Goal: find a crystal among 12 crystals that contain carbon with a net spin moment per atom of 2.9 μB ± 0.1 μB. Each candidate gets its own PBE+U run in VASP.

From earlier calculations, the volume per atom of each candidate is already known:

```
candidate	structure	volume per atom (Å³)
CaCoC2O6	R-3	11.06
EuRuC2	Cmcm	15.42
Li2CoC2O6	Fdd2	11.38
Gd2WBC	P4_2/mnm	17.79
EuSi4Ge2C8	Imm2	12.97
Cs3V3C2O12	P-62m	14.24
Tl2NiC2O6	R-3	16.09
GdPt2C	P6_222	16.70
Fe4B3C3O15	R3	12.99
EuMoC4	Pbam	12.17
FeCoC2O6	P-1	9.92
Eu6Si5C2	Pmmn	24.56
```

For crystals that contain carbon, previous results show the net spin moment per atom is mostly larger where the volume per atom is larger. We use this to pick the next candidate. EuRuC2 goes first and comes out at 1.7 μB. That's too low, so next is a crystal with a larger volume per atom: Gd2WBC, at 17.79 Å³. It gives 2.9 μB. This crystal fits the target of 2.9 μB. The search ends here.